Target: volume per atom of HfCoSi2Ge2 (R3m) equal to 15.94 Å³, tolerance 0.03 Å³. Variable: biaxial strain in the (11-20) plane. Method: PET-MAD-S 1.6. Program: UPET 0.3.1. Runs are available only at the following settings: -3, -2, -1 and 0 %.

The initial calculation at 0 % yields 16.12 Å³. The current result is too high. It is known that stretching a crystal usually gives it more volume. Accordingly, −1 % is chosen next. Result: 15.92 Å³. This meets the target within the tolerance, which concludes the search.